## Tuning the change in volume per atom of Co2Ge (P6_3/mmc) by pressure

At which pressure does the change in volume per atom of Co2Ge (P6_3/mmc) reach −1.6 %, within 0.2 %? PBE calculations in VASP 6.6.1 are used to find out. The accessible settings are limited to 2, 4, 6 and 8 GPa.

A first calculation at 8 GPa returns −3.6 %.

At the end of the range, the first run fell short of the target. That leaves the settings on one side only. With 6 GPa, the result is −2.7 %.

The last two runs, joined by a straight line, point to about 3.6 GPa. At 4 GPa, the nearest setting available, the result is −1.9 %.

The last step went the right way but not far enough. Going further, to 2 GPa, gives −1.0 %.

Between the neighbouring settings 2 GPa and 4 GPa, the result crosses −1.6 %, but neither setting lands within the tolerance. The nearest result is −1.9 %, at 4 GPa. Interpolating linearly between the two gives about 3.3 GPa for the target.